Using UPET with PET-OMat-S, I determine at which strain along [010] under uniaxial stress the density of NiPdPt2 (Pmmm) is 16.057 g/cm³, to within 0.005 g/cm³. My calculations are restricted to the settings -3.6, -2.4, -1.2 and 0 %, so I cannot evaluate any value in between.

I start at 0 %. The result is 15.991 g/cm³. The result so far is too low. Since stretching a crystal usually lowers its density, I move to -1.2 %, which gives 16.027 g/cm³. From a straight line through the last two results, I expect the target near -2.2 %. At -2.4 %, the nearest setting I can use, the result is 16.058 g/cm³. With this the target is met, and I close the search after three runs.